# The biaxial strain in the (0001) plane required for a chosen density in LaYAl2O6 (R32)

In this exercise, the biaxial strain in the (0001) plane is varied until the density of LaYAl2O6 (R32) equals 5.733 g/cm³ within 0.010 g/cm³. The values are calculated with MACE-MPA-0 using MACE. Only the settings -0.8, 0, +0.8 and +1.6 % may be used for runs. Intermediate values are not accessible.

Starting at +1.6 %, we obtain 5.660 g/cm³. Because stretching a crystal usually lowers its density, a result that is too low tells us on which side of the current setting to look. The next run uses 0 % and yields 5.799 g/cm³. From a linear estimate based on the last two runs, the target should be reached at about +0.76 %. The run at +0.8 %, the nearest possible setting, gives 5.730 g/cm³. The result is within the tolerance, so the target of 5.733 g/cm³ is met and no further runs are needed.